This search covers 15 crystals of space group P3m1. The target is a transverse speed of sound of 1.15 km/s, within 0.10 km/s, and each candidate gets its own PBEsol run in the unnamed code.

Earlier calculations give the mean nearest-neighbour distance of each candidate. They are listed below.

| candidate | mean nearest-neighbour distance (Å) |
|---|---|
| BeCd5Te4Se2 | 2.641 |
| BeCd5Se3S3 | 2.456 |
| TiNb2SiC4 | 1.988 |
| AuPd2Sn | 2.725 |
| AlIn5As2P4 | 2.430 |
| Zn2Hg2TeS3 | 2.441 |
| Ti2Al9Ni2Cu2 | 2.484 |
| CaZnO2 | 2.036 |
| HfTi2CN2 | 2.151 |
| Si7SnC8 | 1.895 |
| Al3SbAsP | 2.448 |
| Zn3CdTe2Se2 | 2.535 |
| TaVMoP3 | 2.418 |
| In6SbAs3P2 | 2.610 |
| CuAuPdSn2 | 2.632 |

We use a trend from earlier results for crystals of space group P3m1: where the mean nearest-neighbour distance is larger, the transverse speed of sound is mostly lower.

We calculate HfTi2CN2 first and get 4.75 km/s. The value is above the target. We move to a larger mean nearest-neighbour distance and try AuPd2Sn (2.725 Å), which gives 1.10 km/s. The result meets the target of 1.15 km/s, so this is our crystal.